### Tuning the density of Pb4Se3S (P4/mmm) by strain along [001] under uniaxial stress

For Pb4Se3S (P4/mmm), the density depends on the strain along [001] under uniaxial stress. Using PBEsol in VASP 6.6.1, we search for the strain along [001] under uniaxial stress that gives 8.324 g/cm³, within 0.020 g/cm³. Consider only -4.5, -3, -1.5 and 0 %, since runs at any other setting are not possible here.

A first calculation at 0 % gives 8.202 g/cm³. With the value too low, the next setting is chosen on the side indicated by the fact that stretching a crystal usually lowers its density. This is -1.5 %, and the result is 8.310 g/cm³. The value is accepted. In total, two runs were made.